Searching crystals of space group Pm-3m that contain selenium for a given Young's modulus

I searched 12 crystals of space group Pm-3m that contain selenium for a Young's modulus of 62 GPa, with a tolerance of 3 GPa, calculating one candidate at a time with PBE in Quantum ESPRESSO. Earlier calculations give the mean nearest-neighbour distance of each candidate, listed in the table below.

| candidate | mean nearest-neighbour distance (Å) |
|---|---|
| Sr4Se3S | 3.12 |
| Rb8SeS3 | 3.41 |
| Rb8Se3S | 3.45 |
| Li8SeO3 | 2.15 |
| Pb4SeS3 | 3.03 |
| Sr4SeO3 | 2.79 |
| Pb4Se3S | 3.08 |
| Sr4SeS3 | 3.06 |
| Y4PSe3 | 2.87 |
| Pb4Te3Se | 3.24 |
| Pb4TeSe3 | 3.16 |
| Sn4Se3S | 3.00 |

For crystals of space group Pm-3m that contain selenium, earlier results show that those with a larger mean nearest-neighbour distance mostly have a lower Young's modulus, so I used that to guide the choice.

The first candidate is Rb8Se3S, and its Young's modulus comes out as 18 GPa. That is too low. The next candidate has a smaller mean nearest-neighbour distance. It is Y4PSe3, at 2.87 Å, and it gives 113 GPa. A straight line through the last two results puts the target at a mean nearest-neighbour distance of about 3.18 Å. Of the candidates left, Pb4TeSe3 comes nearest with 3.16 Å, and it gives 64 GPa. That does it: Pb4TeSe3 gives 64 GPa, close enough to 62 GPa. It took three runs.